Goal: a volume per atom of 11.13 Å³ (within 0.01 Å³) for Li4TaNb2BiO12 (R3), reached by changing the strain along [0001] under uniaxial stress. Calculations were done with SevenNet-l3i5 in SevenNet. Runs were only possible at -3, -1.5, 0, +1.5 and +3 %.

Starting at 0 %, we obtained 11.27 Å³. Because stretching a crystal usually gives it more volume and the last result was too high, the next setting followed directly: −1.5 %. Its run gave 11.20 Å³. Following a straight line through the last two points, the target should be reached near −3.0 %. We used −3 %, the nearest available setting, and obtained 11.13 Å³. With that, the target was met and the search was closed.